Goal: find the strain along [001] under uniaxial stress at which YTaGe2O8 (I-4m2) has a band gap of 5.07 eV within 0.02 eV, using HSE03 calculations in VASP. Structures used here were relaxed beforehand with PBEsol. Runs are possible only at 0, +1.5, +3 and +4.5 %.

The search begins at +4.5 %, with a result of 4.60 eV. With the first run at a limit of the range and its value too low, the remaining choices all lie on one side. The run at +1.5 % yields 4.96 eV. From the last two results, a straight line suggests roughly +0.6 %. The nearest choice is 0 %, which gives 5.06 eV. This falls within the tolerance, so the search for 5.07 eV ends with three runs.